## Finding the biaxial strain in the (100) plane that gives ZrTiO4 (P2_1/m) the wanted in-plane stress

This entry tracks the search for the biaxial strain in the (100) plane that brings the in-plane stress of ZrTiO4 (P2_1/m) to 2.42 GPa, within 0.50 GPa, using PBE calculations in Quantum ESPRESSO 7.5. Keep in mind that results exist only at -1.5, -0.75, +0.75 and +1.5 %.

A first calculation at +1.5 % comes out at 4.25 GPa. The value so far is too high. Since more stretching needs more tensile stress, the next setting to try is -0.75 %, which gives -2.44 GPa. A linear estimate from the last two runs points to about +0.88 %. We use +0.75 %, the closest setting available, and get 2.23 GPa. It is within the tolerance, so the search is done after three runs.